Determination of the strain along [100] under uniaxial stress required for a target volume per atom in HfNb3O8 (Pmmm)

The strain along [100] under uniaxial stress at which the volume per atom of HfNb3O8 (Pmmm) reaches 12.03 Å³, within 0.01 Å³, was determined from r2SCAN calculations performed with VASP 6.6.1. Only the settings -2, -1, 0, +1 and +2 % could be sampled in the calculations.

A value of 11.99 Å³ resulted from the initial run at 0 %.

The value obtained so far was too low. Since stretching a crystal usually gives it more volume, the search moved to +1 %, which gave 12.03 Å³.

The deviation from the target of 12.03 Å³ is smaller than the tolerance, and the search was stopped at this point.